The question addressed here is at which pressure the density of ZnSb (Pbca) reaches 6.510 g/cm³, within 0.040 g/cm³, and it is answered by PBEsol calculations in VASP. Calculations are available only at 0, 2, 4, 6 and 8 GPa, so the answer can be given only in terms of these settings.

Starting at 2 GPa, the first run returns 6.743 g/cm³. It is established that pressure raises the density. As the value found up to this point is too high, the search continued at 0 GPa, where the calculation gave 6.528 g/cm³. With this value inside the tolerance, the search is complete, having taken two runs in total.